PET-MAD-S 1.6 calculations in UPET are used to find the biaxial strain in the (001) plane at which the mean nearest-neighbour distance of Cd3SeS2 (P2/m) equals 2.7252 Å to within 0.0010 Å. Runs are available at -2.4, -1.6, -0.8 and 0 % and at no other settings.

A first calculation at 0 % returns 2.7367 Å. The value obtained so far is too high. Since stretching a crystal usually moves its atoms apart, the next run uses -0.8 %, which gives 2.7296 Å.

Fitting a straight line through the last two runs, we expect the target near -1.30 %. The closest setting available is -1.6 %, and there the result is 2.7222 Å. The search ends without a match. The target of 2.7252 Å falls between the results of -1.6 % and -0.8 %, which are adjacent among the available settings, yet neither comes within the tolerance. Of the two, -1.6 % is closer, at 2.7222 Å, and linear interpolation puts the target near -1.28 %.